The target is a density of states near the Fermi level of 0.69 states/eV per atom, within 0.02 states/eV per atom. The candidates are 9 films that contain molybdenum. Each is calculated in turn with PBEsol in Quantum ESPRESSO. The table gives the mean nearest-neighbour distance for each candidate. These values come from earlier calculations.

```
candidate       crystal structure                     film  mean nearest-neighbour distance (Å)
MoP2(100)                    C2/m                    7.4 Å                               2.3996
Ti3MoCN(010)                 Imm2                    6.3 Å                               2.0182
TaMoCN(11-20)               P-6m2                    7.3 Å                               2.0655
W2Mo5(001)                   C2/m                   15.5 Å                               2.6374
MoB2(11-20)                P6/mmm                    4.5 Å                               1.9339
RuW3Mo(100)                     –  13 Å, Ru at the surface                               2.5978
Ti2Mo3(100)                  C2/m                   12.7 Å                               2.5758
NiPtMo(100)                  Imm2                    5.4 Å                               2.4940
NbMoAs2(10-10)              P-3m1                   11.5 Å                               2.5106
```

Earlier results for films that contain molybdenum show a pattern. Those with a larger mean nearest-neighbour distance mostly have a higher density of states near the Fermi level. This guides the choice.

We start with RuW3Mo(100). The result is 0.92 states/eV per atom. Too high. The next candidate needs a smaller mean nearest-neighbour distance. We take NiPtMo(100), at 2.4940 Å. The result is 0.79 states/eV per atom. A linear estimate asks for a mean nearest-neighbour distance of about 2.4142 Å. Of the remaining crystals, MoP2(100) is nearest, with 2.3996 Å. This gives 0.43 states/eV per atom. Result: no crystal found. According to the rule that guided the search, the mean nearest-neighbour distance should fall between 2.3996 Å and 2.4940 Å. The untried candidates all lie outside this range. The nearest value came from NiPtMo(100), with 0.79 states/eV per atom. In total, three runs were made.